# Al2O3 (R-3c): finding the biaxial strain in the (0001) plane that gives the wanted strain normal to the plane

This page records a search for the biaxial strain in the (0001) plane that brings the strain normal to the plane of Al2O3 (R-3c) to 0.762 % (tolerance 0.070 %), using PBE in the unnamed code. I have -1.5, -0.75, +0.75 and +1.5 % to choose from when setting up runs, and nothing in between.

Starting at +0.75 %, I get -0.350 %.

The result so far is too low. Since a crystal that is stretched in a plane usually gets thinner across it, I moved to -1.5 %, which gives 0.718 %.

That is close enough to 0.762 %, so I ended the search here.